Find the biaxial strain in the (001) plane for which the band gap of WSnO5 (Pm) equals 0.88 eV, within 0.01 eV. The calculations use r2SCAN and run in the unnamed code. The runs can be done at -1.6, -0.8, 0, +0.8 and +1.6 %. No other settings are possible.

First, a run at 0 %. This gives 0.96 eV.

The value is above the target. We do not yet know the direction. A second run at +1.6 % gives 0.88 eV.

This meets the target of 0.88 eV within the tolerance. The search took two runs.